This search goes through 10 films with (11-20) faces that contain phosphorus to find an ionisation energy of 5.120 eV, within 0.020 eV. We calculate the ionisation energy with revTPSS in VASP for one crystal at a time. PBEsol provides the relaxed crystal structures that these calculations start from.

The table below lists the band gap of every candidate, taken from earlier calculations.

```
candidate         crystal structure    film  band gap (eV)
AsP(11-20)                      R3m   9.1 Å            0.2
AlBP2(11-20)                    R3m   8.8 Å            0.5
Na4HgP2(11-20)                 R-3m   7.5 Å            0.7
Ga5As4P(11-20)                  R3m   4.0 Å            1.7
Ga5As2P3(11-20)                 R3m   5.9 Å            0.3
In3AsP2(11-20)                 P3m1   8.4 Å            1.3
Cd2PI(11-20)                   P3m1   4.3 Å            2.5
Al2AsP(11-20)                   R3m  13.8 Å            0.9
Al2InAsP2(11-20)               P3m1   8.0 Å            1.2
In2AsP(11-20)                  P3m1   8.4 Å            1.5
```

To choose among the candidates, the search uses what earlier results show for films with (11-20) faces that contain phosphorus, namely that a larger band gap mostly comes with a higher ionisation energy. The search starts with Ga5As4P(11-20), whose ionisation energy comes out as 5.289 eV. This is too high, so the next candidate has a smaller band gap: In2AsP(11-20), with 1.5 eV. It gives 5.251 eV. A straight line through the last two results puts the target at a band gap of about 0.8 eV. Among the crystals left, Al2AsP(11-20) comes nearest with 0.9 eV, and it gives 5.546 eV. The value for Al2AsP(11-20) moves the wrong way. Clearly the band gap is not all that counts. A smaller band gap should bring the value down, so we try AlBP2(11-20) (0.5 eV) and find 5.115 eV. The crystal thus fulfils the condition, and the search ends after four runs.